Strain along [11-20] under uniaxial stress needed for a given uniaxial stress of SiC (P6_3mc)

Which strain along [11-20] under uniaxial stress gives SiC (P6_3mc) a uniaxial stress of 3.38 GPa, within 0.70 GPa? Runs with PBE in the unnamed plane-wave code are used to find it. Runs are available only at -1.5, -0.75, +0.75 and +1.5 %.

Run one is at −1.5 % and gives −7.11 GPa. The last result was too low. The next setting was chosen on the side indicated by a known effect. That effect is that more stretching needs more tensile stress. With −0.75 %, the value is −3.48 GPa. The last two runs, joined by a straight line, point to about +0.67 %. The next run is at +0.75 %, the nearest setting. It gives 3.35 GPa. This value lies close enough to the target of 3.38 GPa. The search is complete.